The task is to find, among 12 crystals that contain lead, a crystal with a shear modulus of 55.3 GPa, within 5.0 GPa. We calculate the shear modulus for one candidate after another, with PET-OMAD-S+D3(BJ) in UPET 0.3.1. Before starting, it helps to recall the formation energy of the candidates, known from earlier calculations:

```
candidate,formation energy (eV/atom)
Si7PbC8 (Pm),0.0153
SiGePbN4 (Pm),-0.0276
Si5PbC6 (P3m1),0.1286
CaMgPb2P4 (I-4),-0.0399
Si5PbC6 (Cm),0.1121
ZrHf3Pb4S12 (Pm),-1.2941
Cs2SnPbI6 (Pmc2_1),-1.3197
Cs2Pb2BrCl5 (I4/mmm),-1.5857
ZrHfPb2S6 (Pmc2_1),-1.2896
Cs4Pb4BrCl11 (Pm),-1.6327
Cs2Pb2Br3Cl3 (Fmmm),-1.5437
Si5PbC6 (P31m),0.0454
```

To choose among the candidates, we use a trend seen in earlier results for crystals that contain lead: those with a higher formation energy mostly show a higher shear modulus. For CaMgPb2P4, the first crystal we calculate, the shear modulus is 9.3 GPa. Since the value is too low, the next candidate should have a higher formation energy. We take Si5PbC6 (P3m1), with 0.1286 eV/atom, which gives 137.2 GPa. The last two results give a linear estimate. The target should lie at a formation energy of about 0.0207 eV/atom. Among those left, Si7PbC8 is closest at 0.0153 eV/atom. It yields 138.4 GPa. For Si7PbC8, the value went the wrong way, contrary to the rule of thumb. The formation energy evidently does not decide everything, and the search goes on. Since the value is too high, the next candidate should have a lower formation energy. We take SiGePbN4, with −0.0276 eV/atom, which gives 58.1 GPa. This crystal is the one we were looking for, so the search ends here.